The question here is at which pressure the volume per atom of Ta2NbRu4W (P4mm) comes within 0.020 Å³ of 15.251 Å³. I answered it with PBEsol calculations in GPAW 26.7.0. Calculations are possible at 0, 2, 4 and 8 GPa only, and at no other setting.

My first run was at 0 GPa, and the result is 15.324 Å³. So far the value is too high. Since pressure lowers the volume per atom, I moved to 4 GPa, which gives 15.103 Å³. Taking the last two runs and joining them by a straight line gives about 1.3 GPa for the target. Running 2 GPa, the closest available, gives 15.211 Å³. Between the adjacent settings 0 GPa and 2 GPa, the results bracket 15.251 Å³, but both miss it by more than the tolerance. The closest is 2 GPa, which gives 15.211 Å³. Interpolating linearly, I would expect 15.251 Å³ at about 1.3 GPa.